## Screening of zinc vacancies by defect formation energy

Among 10 zinc vacancies, the one with a defect formation energy of 4.84 eV, within 0.20 eV, is sought. The defect formation energy is calculated with PBE in the unnamed code for one candidate at a time.

Values of outward shift of the neighbours from earlier calculations are given for each candidate in the following table.

| candidate | crystal structure | defect | mean outward shift of neighbours (Å) |
|---|---|---|---|
| MgZn4CdO6 | Cm | Zn vacancy (site 1 of 4), cell of 35 atoms | 0.33 |
| HfZn2SnO6 | R3 | Zn vacancy (site 2 of 2), cell of 39 atoms | 0.21 |
| MgZnSe2 | P3m1 | Zn vacancy, cell of 35 atoms | 0.06 |
| Zn2GeSnN4 | Pc | Zn vacancy (site 2 of 2), cell of 31 atoms | 0.16 |
| Zn2Cd3S5 | Cm | Zn vacancy (site 2 of 2), cell of 29 atoms | 0.03 |
| Zn2Cd4PdPt | Pmm2 | Zn vacancy (next to 8 Cd, 2 Pd and 2 Zn), cell of 31 atoms | -0.04 |
| ZnCdTe2 | R3m | Zn vacancy, cell of 27 atoms | -0.08 |
| V2ZnO6 | C2 | Zn vacancy, cell of 35 atoms | 0.12 |
| ZnPb | CsCl type | Zn vacancy, cell of 31 atoms | -0.01 |
| Zn5CoO6 | Cm | Zn vacancy (site 2 of 5), cell of 35 atoms | 0.33 |

Among zinc vacancies, earlier results show that the defect formation energy is mostly higher where the outward shift of the neighbours is larger. The candidates are chosen with this in mind.

The search starts with the Zn vacancy in Zn2Cd3S5, which gives 4.16 eV. A larger outward shift of the neighbours is sought in the next candidate because the last result lies below the target. This leads to the Zn vacancy in MgZnSe2, with 0.06 Å, which gives 3.58 eV. The calculation of the Zn vacancy in MgZnSe2 does not follow the rule of thumb, as the result moved away from the target. Other factors besides the outward shift of the neighbours are thus involved, and the search continues. A larger outward shift of the neighbours is sought in the next candidate because the last result lies below the target. This leads to the Zn vacancy in Zn2GeSnN4, with 0.16 Å, which gives 4.82 eV. The search is complete after three runs: the Zn vacancy in Zn2GeSnN4 gives 4.82 eV, which meets the target of 4.84 eV.